Among 13 films that contain magnesium, we look for a work function of 3.13 eV within 0.10 eV. Candidates are run one after another, with PBE in SIESTA 5.4.2.

The table lists the mean nearest-neighbour distance of each candidate from earlier calculations.

\begin{tabular}{lrrr}
\hline
candidate & crystal structure & film & mean nearest-neighbour distance (Å) \\
\hline
Na2MgSn(10-10) & P6\_3/mmc & 13.0 Å & 3.063 \\
CaMg2(10-10) & – & 11 Å, Ca at the surface & 3.216 \\
MgZnAlCu(001) & – & 7 Å, Zn at the surface & 2.531 \\
Mg2CuAu(110) & – & 9 Å, Cu at the surface & 2.765 \\
MgZn2CdO4(010) & Amm2 & 12.0 Å & 1.976 \\
Mg2Zn(001) & C2/c & 12.5 Å & 2.924 \\
MgZn(001) & C2/m & 4.6 Å & 2.757 \\
MgZn2O3(001) & Immm & 4.5 Å & 2.109 \\
Mg15Cd2Ag3(0001) & – & 12 Å, Cd at the surface & 3.025 \\
BaCaMg4(10-10) & – & 11 Å, Ba at the surface & 3.217 \\
MgAlTlCu(001) & – & 7 Å, Tl at the surface & 2.678 \\
Mg3Au(0001) & P6\_3/mmc & 12.8 Å & 2.781 \\
MgTa6Ga2C3(10-10) & – & 8 Å, Mg at the surface & 2.322 \\
\hline
\end{tabular}

Earlier results for films that contain magnesium show that a larger mean nearest-neighbour distance mostly goes with a smaller work function. This guides the choice.

The first candidate is Mg3Au(0001). Its work function comes out as 2.69 eV. The value is below the target. We move to a smaller mean nearest-neighbour distance and try MgAlTlCu(001) (2.678 Å), which gives 3.71 eV. The linear estimate is a mean nearest-neighbour distance of about 2.737 Å. The closest remaining candidate is MgZn(001), at 2.757 Å, which gives 3.07 eV. That matches 3.13 eV. The search ends after three runs.